Adjustment of the minimum direct gap of GaAlN2 (P3m1) through the biaxial strain in the (0001) plane

Runs at different values of the biaxial strain in the (0001) plane were performed with TPSS in VASP 6.6.1 in order to bring the minimum direct gap of GaAlN2 (P3m1) to 2.531 eV, within 0.008 eV. All calculations were performed on structures previously relaxed with PBE. Only the settings -1.5, -0.75, 0, +0.75 and +1.5 % could be sampled in the runs.

At 0 %, a value of 2.639 eV is obtained. With the value too high and the direction of change not yet known, a second setting, -1.5 %, is tried. This gives 2.699 eV.

The previous step went in the wrong direction, so the next calculation is performed at +1.5 %, on the other side, and gives 2.532 eV. Since the deviation from 2.531 eV is within the tolerance, this setting was accepted and the search was terminated after three runs.